# Matching a given formation energy among crystals of three elements

Which of 10 crystals of three elements has a formation energy of -0.2724 eV/atom, within 0.0300 eV/atom? To answer this, the formation energy is computed for each candidate in turn, with PBE in VASP.

The mean nearest-neighbour distance of each candidate, known from earlier calculations, is listed in the following table.

```
candidate         mean nearest-neighbour distance (Å)
CoCuRu2 (P-6m2)                                 2.556
Si5PbN8 (Pm)                                    1.772
Mg14ZnAl (Amm2)                                 3.062
WSiO5 (Pm)                                      1.746
AlIn3As4 (P-43m)                                2.571
Ga3AlN4 (Pm-3m)                                 2.113
Al2PN (P3m1)                                    2.037
Al4As3P (Pmm2)                                  2.436
ZrCr3N4 (R-3m)                                  2.107
CoPt2Si6 (Immm)                                 2.367
```

Earlier results for crystals of three elements show that a larger mean nearest-neighbour distance mostly goes with a higher formation energy. This tendency guided the choice of candidates. For the first candidate, ZrCr3N4, the formation energy comes out as -0.6887 eV/atom. The result lies below the target, so CoPt2Si6, whose mean nearest-neighbour distance is larger at 2.367 Å, is calculated next. It yields -0.4626 eV/atom. A linear estimate from the last two results places the target near a mean nearest-neighbour distance of 2.586 Å. The closest remaining candidate is AlIn3As4 (2.571 Å), which gives -0.2910 eV/atom. As the result lies within the tolerance, the search ended with this crystal.